The minimum direct gap of crystals that contain magnesium and the choice of a crystal

Which of 12 crystals that contain magnesium reaches a minimum direct gap of 4.00 eV, within 0.20 eV, is settled by calculation. With r2SCAN in VASP 6.6.1, the candidates are treated one at a time. All crystal structures were first relaxed with a different method, namely LDA, and then used in these calculations.

Before any calculation, we have the mean atomic mass of each candidate, as listed below.

```
candidate         mean atomic mass (u)
Mg2SeS (R3m)                        40
MgZnTe2 (P3m1)                      86
MgHgSe2 (R3m)                       96
Mg3ZnS4 (P4/mmm)                    33
MgZn4PbS6 (R3m)                     57
MgZnO2 (R-3m)                       30
MgZn2CdO4 (Pm)                      41
CaMg3O8 (R-3)                       20
Mg2CdO3 (P-3m1)                     35
MgZn2CdO4 (Pmm2)                    41
CaMgSi2O6 (C2/c)                    22
MgHf2ZnO6 (R3)                      54
```

Within crystals that contain magnesium, earlier results show a higher mean atomic mass mostly paired with a smaller minimum direct gap, and this is what guides the choice here. We begin with Mg3ZnS4 and obtain 2.32 eV. Too low. Following the rule of thumb, we choose CaMg3O8, whose mean atomic mass of 20 u is lower, and find 4.14 eV. With this, the crystal that matches the target of 4.00 eV has been found.